My goal was a work function of 4.50 eV for TaN (WC type), within 0.01 eV, by adjusting the thickness of a film with (11-20) faces. I did the calculations in VASP 6.6.1 at the r2SCAN level. All structures had been relaxed with PBEsol first, and I used them as they were. I can't choose the setting freely. The runs can be done at 4.4, 5.9, 7.3 and 8.8 Å and at no other values.

At 8.8 Å, the first result was 4.58 eV.
The value from my first run was too high, and that run had used the last setting available in that direction. That left one side only, so I tried 5.9 Å and got 4.50 eV.
This is close enough to 4.50 eV, and the search ended with that run.